## Searching crystals that contain magnesium for a target bulk modulus

Among 8 crystals that contain magnesium, one with a bulk modulus of 57.0 GPa is sought, within 4.0 GPa. The candidates are calculated one by one with r2SCAN in VASP. The table below lists the mean nearest-neighbour distance of each candidate. These values come from earlier calculations.

```
candidate,structure,mean nearest-neighbour distance (Å)
MgSnPbS3,P3m1,2.7921
MgB2,P6/mmm,2.0110
Mg2Al3GaO8,R-3m,1.9274
MgGeP2,I-42d,2.3823
MgCd2,cubic Laves,3.0238
Mg2CdTe2Se,P3m1,2.6959
Mg3HgSeS3,P3m1,2.4856
MgScAg2,Heusler,2.9064
```

Among crystals that contain magnesium, a larger mean nearest-neighbour distance usually goes with a lower bulk modulus. The search uses this to pick the next candidate. First, MgB2 is calculated. It gives 154.8 GPa. The last result is too high. A larger mean nearest-neighbour distance should help, so Mg2CdTe2Se (2.6959 Å) is calculated. It gives 41.6 GPa. By a straight line through the last two results, the target lies near a mean nearest-neighbour distance of 2.6027 Å. The next candidate is Mg3HgSeS3, with 2.4856 Å. It gives 56.8 GPa. This crystal reaches 57.0 GPa within the tolerance. The search stops here.